The shear strain between [1-100] and [11-20] at which GaAgO2 (R-3m) attains a chosen mean nearest-neighbour distance

Using SIESTA 5.4.2 with WC, we looked for the shear strain between [1-100] and [11-20] at which GaAgO2 (R-3m) attains a mean nearest-neighbour distance of 2.0294 Å, accepting results within 0.0010 Å. Runs are available at 0, +2.25, +4.5 and +6.75 % and at no other settings.

The first run, at +4.5 %, gives 2.0106 Å. This is too low. We needed a second point to see which direction helps and chose +2.25 %, which gives 2.0200 Å. Following a straight line through the two most recent runs, we expect the target around 0.0 %. At 0 %, the nearest available setting, we obtain 2.0293 Å. The value 2.0293 Å at 0 % is close enough to 2.0294 Å, which completes the search in three runs.